Goal: among 12 crystals of space group I4/mmm, find one with a density of 2.3 g/cm³ (tolerance 0.4 g/cm³). Each candidate is calculated separately in the unnamed plane-wave code at the r2SCAN level.

Already available for all candidates is the mean atomic mass:

```
candidate  mean atomic mass (u)
K2Na3Cl5                  32.44
LuNi2Ge2                  87.52
TaPd2                    131.26
CuPd2                     92.13
Cr2Ga                     57.91
Ba2ZrO4                   61.41
Ti2Pb3O7                  69.11
MgZr3                     74.49
AlHg2                    142.72
YRu2P2                    70.60
VO2                       27.65
LaRh2Ge2                  98.00
```

For crystals of space group I4/mmm, earlier results link a higher mean atomic mass with a higher density in most cases. Candidates are picked with this in mind.

First candidate: Cr2Ga, with a density of 7.8 g/cm³. The result is above target. Next comes VO2, whose mean atomic mass is lower at 27.65 u, and it gives 2.0 g/cm³. This is the crystal that was looked for, so the search stops here.